## Screening crystals that contain nitrogen for a wanted volume per atom

The question for this entry: which of 8 crystals that contain nitrogen has a volume per atom of 32.89 Å³, within 0.20 Å³? We calculate the volume per atom with PBE in VASP, one candidate at a time.

The candidates and their known mean atomic mass are listed in the table below.

```
candidate	mean atomic mass (u)
AlSi11N15 (Pm)	20
La3N (P4mm)	108
TaNbN2 (P6/mmm)	75
GdN (WC type)	86
ZrAl2N3 (I4/mmm)	31
Zn2N (antifluorite)	48
ZrAl3B3N (P4mm)	27
ScAl3N4 (Pmn2_1)	23
```

Among crystals that contain nitrogen, a higher mean atomic mass mostly goes with a larger volume per atom, according to earlier results. This tells us where to look first.

Our first calculation is for ZrAl3B3N: 11.97 Å³. Since we fell short, we look for a higher mean atomic mass. La3N, at 108 u, gives 33.00 Å³. This is close enough to the target of 32.89 Å³, and the search ends with this crystal after two runs.